The question was which of these 12 films with (10-11) faces reaches a surface energy of 2.41 J/m², give or take 0.07 J/m². I worked through them one by one with r2SCAN in VASP 6.6.1. Here is the mean nearest-neighbour distance for each candidate, taken from earlier calculations:

| candidate | crystal structure | film | mean nearest-neighbour distance (Å) |
|---|---|---|---|
| Ag(10-11) | R-3m | 7.4 Å | 2.855 |
| MgAl2C2(10-11) | P-3m1 | 7.9 Å | 2.071 |
| BaSi2(10-11) | CdI2 type | 11.6 Å | 2.706 |
| B(10-11) | R-3m | 4.0 Å | 1.680 |
| La2O3(10-11) | P-3m1 | 8.9 Å | 2.290 |
| CdTiO3(10-11) | R-3 | 8.7 Å | 1.917 |
| CdIr4(10-11) | R-3m | 4.7 Å | 2.577 |
| BaCd2P2(10-11) | P-3m1 | 10.3 Å | 2.742 |
| La2SO2(10-11) | P-3m1 | 6.2 Å | 2.463 |
| CaZn2P2(10-11) | P-3m1 | 9.2 Å | 2.464 |
| BaSr4(10-11) | R-3m | 10.9 Å | 4.227 |
| TiO2(10-11) | P6_222 | 3.9 Å | 1.871 |

I chose with one rule in mind: for films with (10-11) faces, earlier results show the mean nearest-neighbour distance and the surface energy mostly move in opposite directions, so a larger mean nearest-neighbour distance points to a lower surface energy.

1. The first crystal I calculated was La2O3(10-11), which gave 1.21 J/m².
2. That was too low. I tried TiO2(10-11) next, with a mean nearest-neighbour distance of 1.871 Å, which is smaller, and found 0.59 J/m².
3. TiO2(10-11) moved the result away from the target despite its mean nearest-neighbour distance, which shows that mean nearest-neighbour distance isn't the whole story. The search went on from there. As the last result was too low, the search moved to a smaller mean nearest-neighbour distance and took B(10-11) (1.680 Å), giving 2.38 J/m².

So this one fits, and I did not need to look further.